We look for the biaxial strain in the plane normal to [001] at which Mg2Ge (antifluorite) has a shortest interatomic distance of 2.774 Å, within 0.004 Å. All runs use PBEsol in the unnamed code. Only the settings -3, 0, +1, +2 and +3 % are available for runs.

We start at 0 % and obtain 2.756 Å. The value so far is too low. Since stretching a crystal usually moves its atoms apart, the next run used +2 %, which gave 2.786 Å. A linear estimate from the last two runs puts the target near +1.2 %. We run at +1 %, the closest available setting, and get 2.771 Å. This is close enough to the target, and the search ends after three runs.